The task is to find, among 10 phosphorus vacancies in crystals that contain nitrogen, a crystal whose defect formation energy is 1.699 eV to within 0.100 eV. Candidates are computed one by one with MACE-MPA-0 in MACE. The following table collects the maximum shift of a host atom of the candidates, as found in earlier calculations.

```
candidate  crystal structure                                                                   defect  max. shift of a host atom (Å)
AlB2PN2                 Imm2                                              P vacancy, cell of 29 atoms                          0.413
B6P5N                     Cm                                P vacancy (site 3 of 3), cell of 35 atoms                          0.358
Ga4PN3                 P-43m                                              P vacancy, cell of 63 atoms                          0.253
AlIn3PN3                P3m1                                              P vacancy, cell of 31 atoms                          0.300
Al2PN                     Cm  P vacancy, −2.25% biaxial strain in the (10-10) plane, cell of 31 atoms                          0.405
In3AsPN                 P3m1                                              P vacancy, cell of 23 atoms                          0.777
TiPN3                   Amm2                                              P vacancy, cell of 29 atoms                          1.193
In4As2PN                 R3m                                              P vacancy, cell of 31 atoms                          0.844
In4SbPN2                  Cm                                              P vacancy, cell of 31 atoms                          0.612
Al2Ga2PN3               P3m1                                              P vacancy, cell of 31 atoms                          0.340
```

The choice is guided by what earlier results show for phosphorus vacancies in crystals that contain nitrogen, namely that a larger maximum shift of a host atom mostly comes with a higher defect formation energy.

The first candidate is the P vacancy in In3AsPN, with a defect formation energy of 1.573 eV. The result lies below the target. We therefore move to the P vacancy in In4As2PN, with a larger maximum shift of a host atom of 0.844 Å, and obtain 1.631 eV. This result is within the tolerance of the target value, so the search stops, having needed two runs.